# Finding a target electron affinity among films with (100) faces

The task is to find, among 10 films with (100) faces, one with an electron affinity of 2.7 eV, to within 0.1 eV. Each candidate is calculated separately with HSE06@PBE in GPAW. Before these calculations, the structures had been relaxed with another method, LDA.

Earlier calculations give the band gap for every candidate, as listed below.

| candidate | crystal structure | film | band gap (eV) |
|---|---|---|---|
| Al3AsP2(100) | Imm2 | 3.9 Å | 3.00 |
| RbGaF4(100) | I-4m2 | 3.7 Å | 6.79 |
| BeGaAgS3(100) | P-1 | 14.6 Å | 1.64 |
| B3SbAs2(100) | Imm2 | 6.9 Å | 1.17 |
| B3PN2(100) | Imm2 | 5.5 Å | 2.76 |
| GaIn2P3(100) | Imm2 | 8.0 Å | 1.95 |
| MgGeN2(100) | Pna2_1 | 13.7 Å | 2.77 |
| Ga2O3(100) | – | 12 Å, Ga at the surface | 4.19 |
| Zn3Hg3Cl2F10(100) | – | 10 Å, Cl at the surface | 2.00 |
| NaAg2SbS4(100) | I-42m | 9.1 Å | 2.04 |

Within films with (100) faces, the electron affinity has mostly been smaller where the band gap is larger, according to earlier results. This rule, limited to films with (100) faces, steers the choice of candidates.

1. We begin with Ga2O3(100). Its electron affinity comes out as 4.1 eV.
2. That is too high, so the next candidate has a larger band gap: RbGaF4(100), with 6.79 eV. It gives 2.7 eV.

The search ends with this crystal, after two runs.